Calculations with N12-SX in VASP are performed on one candidate at a time to find which of 8 crystals of two elements has a minimum direct gap of 3.816 eV, within 0.200 eV. Prior to these calculations, the structures were relaxed with r2SCAN.

The table below lists the known mean atomic mass of each candidate.

| candidate | structure | mean atomic mass (u) |
|---|---|---|
| MgO | CsCl type | 20 |
| SiS2 | P3_221 | 31 |
| GaN | wurtzite | 42 |
| SiGe3 | P-3m1 | 61 |
| SiSe2 | P3_221 | 62 |
| GaP | zinc blende | 50 |
| LaAs2 | P2_1/c | 96 |
| SiO2 | P3_221 | 20 |

Earlier results indicate that, within crystals of two elements, the minimum direct gap mostly falls as the mean atomic mass rises: those with a higher mean atomic mass have a smaller minimum direct gap. The search was directed on this basis.

Calculation of SiSe2 as the first candidate yields 2.772 eV.

The value is too low, and GaP, having a lower mean atomic mass of 50 u, is therefore examined. It gives 3.044 eV.

This result is too low, so a crystal with a lower mean atomic mass is taken next: SiS2, with a mean atomic mass of 31 u. It gives 3.800 eV.

This crystal is therefore the one that was sought, and the search was concluded after three runs.